The question addressed is which of 13 crystals that contain nitrogen has a degree of spin polarisation near the Fermi level of 51.92 %, within 3.00 %. The degree of spin polarisation near the Fermi level is calculated one candidate at a time with MS2 in VASP. The structures used here had been relaxed beforehand with PBEsol. Known values of the mean atomic mass are available for every candidate, as listed here.

| candidate | mean atomic mass (u) |
|---|---|
| Co2NCl (P3m1) | 41.8 |
| NbCrWN3 (Imm2) | 61.8 |
| ZrCrN2 (P-3m1) | 42.8 |
| CrN (rock salt) | 33.0 |
| Cu2NCl (P3m1) | 44.1 |
| Mn2NCl (P3m1) | 39.8 |
| Ti4TaN5 (P-6m2) | 44.2 |
| Dy3AlN (Pm-3m) | 105.7 |
| Er3AlN (Pm-3m) | 108.6 |
| ZrCrN2 (P-6m2) | 42.8 |
| TaNbCrN3 (Imm2) | 61.3 |
| HfCrCN (R3m) | 64.1 |
| CrMoN3F3 (Cm) | 30.9 |

The selection is guided by a trend seen in earlier results for crystals that contain nitrogen: where the mean atomic mass is higher, the degree of spin polarisation near the Fermi level is mostly higher as well.

A first calculation was made for ZrCrN2 (P-3m1), giving 19.06 %.

Since the result was too low, HfCrCN was chosen next for its higher mean atomic mass of 64.1 u. A value of 51.83 % was obtained.

Since this crystal meets the target, it is taken as the result of the search, which required two runs.